# Finding the pressure that gives MoSi2 (I4/mmm) a chosen lattice parameter a

This entry seeks the pressure at which MoSi2 (I4/mmm) has a lattice parameter a of 3.1383 Å. A deviation of 0.0030 Å is accepted. The runs use PBEsol in GPAW. The permitted settings are 0, 3, 6 and 12 GPa. Runs at other settings are not possible.

Starting at 0 GPa gives a value of 3.1942 Å. The value so far is too high. It is known that pressure usually shortens the lattice parameters. The next setting is chosen on the side this points to. That setting is 3 GPa. It gives 3.1789 Å. A linear estimate from the last two runs puts the target near 11.0 GPa. The run is made at 12 GPa, the closest setting. The result is 3.1380 Å. This is close enough to the target. No further runs are needed.